This search goes through 14 crystals of space group Imm2 that contain sulfur to find one with a bulk modulus of 43.4 GPa within 0.9 GPa. Candidates are calculated one by one using PET-OMAD-S in UPET. For each candidate, the mean nearest-neighbour distance is known from previous calculations:

```
candidate      mean nearest-neighbour distance (Å)
Sc2GeSeS3                                    2.529
Zn3TeSeS                                     2.431
Zn2HgSeS2                                    2.376
Hg3TeSeS                                     2.640
Mg4Cd4Te3SeS4                                2.553
MgCd2Se2S                                    2.521
Hg5Te4S                                      2.698
ZnCd4Se3S2                                   2.480
Mg3Se2S                                      2.491
Zn5TeSe3S                                    2.434
LiIn2BiSeS                                   2.574
Cd2HgSeS2                                    2.546
Cd3TeSeS                                     2.621
MgAl2In2CdS8                                 2.459
```

Earlier results for crystals of space group Imm2 that contain sulfur show that those with a larger mean nearest-neighbour distance mostly have a lower bulk modulus. We use this to guide the choice.

1. Our first candidate, MgCd2Se2S, gives a bulk modulus of 51.5 GPa.
2. To bring the result down, we choose Hg3TeSeS, whose mean nearest-neighbour distance of 2.640 Å is larger. Its result is 48.4 GPa.
3. Since the result is too high, the next candidate should have a larger mean nearest-neighbour distance. We take Hg5Te4S (2.698 Å) and get 42.0 GPa.

After three runs, the search ends without a match. Going by the results so far and the rule we used to choose candidates, the crystal we want should have a mean nearest-neighbour distance between 2.640 Å and 2.698 Å, but none of the untried candidates falls in that range. The closest result was the one for Hg5Te4S, at 42.0 GPa.